Goal: a volume per atom of 18.59 Å³ for La2TiFeS6 (Fm-3m), within 0.05 Å³, by adjusting the pressure. Calculations: r2SCAN, the unnamed code. Runs are possible at 0, 1.5, 3, 4.5 and 6 GPa and at no other settings.

I began with 0 GPa and got 19.63 Å³. The result so far is too high. Since pressure lowers the volume per atom, I moved to 1.5 GPa, which gives 19.34 Å³. A straight line through the last two runs reaches the target at about 5.4 GPa. The nearest setting available is 6 GPa, which gives 18.59 Å³. This lies within the tolerance, which ends the search after three runs.